We search 8 crystals that contain indium for a bulk modulus of 143.1 GPa, within 5.0 GPa, using PBE calculations in Quantum ESPRESSO, one candidate after another.

The table below lists the volume per atom of every candidate, taken from earlier calculations.

| candidate | structure | volume per atom (Å³) |
|---|---|---|
| InAlN2 | P-4m2 | 13.09 |
| ScInN2 | P4/nmm | 12.24 |
| CaIn2SbP | P6_3mc | 29.18 |
| Sc3InN4 | Cmmm | 11.89 |
| Sc2GaInN4 | Cmmm | 11.51 |
| In2Cd | antifluorite | 28.68 |
| AlGaIn2As2P2 | Pmm2 | 24.90 |
| In3As2P | P3m1 | 28.52 |

Among crystals that contain indium, earlier results show that a larger volume per atom mostly goes with a lower bulk modulus. We use this to choose the next candidate.

The search begins with In3As2P, whose bulk modulus is 52.0 GPa. With the value below the target, InAlN2 is chosen for its smaller volume per atom of 13.09 Å³. It yields 154.0 GPa. That is too high, so the next candidate should have a larger volume per atom: AlGaIn2As2P2, with 24.90 Å³. It gives 62.2 GPa. Here the search comes to an end without finding a suitable crystal. Based on the results and on the rule used to choose candidates, a volume per atom between 13.09 Å³ and 24.90 Å³ would be needed, but none of the untried candidates has one. For reference, the closest result was for InAlN2, at 154.0 GPa.